Among 13 crystals of three elements, we search for one whose extinction coefficient at 589 nm is 0.08 within 0.02. The candidates are calculated one by one with r2SCAN, using VASP 6.6.1.

From earlier calculations, the minimum direct gap of each candidate is already known. The values are listed below.

| candidate | structure | minimum direct gap (eV) |
|---|---|---|
| CdSiP2 | P-4m2 | 0.8 |
| InAgSe2 | I-42d | 0.4 |
| Si5SnN8 | Pm | 3.7 |
| KNbO3 | R3m | 3.6 |
| CuBSe2 | I-42d | 1.7 |
| VAgO3 | R-3 | 1.7 |
| Al7InN8 | P-3m1 | 4.5 |
| Al3Ga5C6 | Pm | 1.4 |
| LiVO3 | R-3 | 2.9 |
| ZrGeO3 | cubic perovskite | 2.1 |
| Ge2PN3 | P2_1 | 1.8 |
| MgSiAs2 | I-42d | 1.5 |
| Li3BiO4 | I-43m | 1.7 |

In crystals of three elements, as earlier results show, the extinction coefficient at 589 nm mostly decreases as the minimum direct gap becomes larger. This served as our guide in the search.

Our first candidate, InAgSe2, gives an extinction coefficient at 589 nm of 0.54.

To bring the value down, we take ZrGeO3, which has a larger minimum direct gap (2.1 eV). This gives 0.07.

Since this crystal meets the target, we stop here.